For HfN (rock salt), the question is which share of Hf replaced by Nb gives a volume per atom of 11.391 Å³ within 0.040 Å³. It is answered with PBEsol calculations, run in Quantum ESPRESSO 7.5. The choice is limited to 0, 25, 50, 75 and 100 %, since these are the only settings at which runs can be made.

At 50 %, the first run yields 10.934 Å³. The value is too low, but one run alone does not show the direction. A run at 100 % follows and gives 10.483 Å³. The last step went the wrong way, so the next run is at 25 %, on the other side. It gives 11.152 Å³. That step was in the right direction but too small, and the next run is at 0 %. It yields 11.366 Å³. This is within the tolerance of the target, so the search ends after four runs.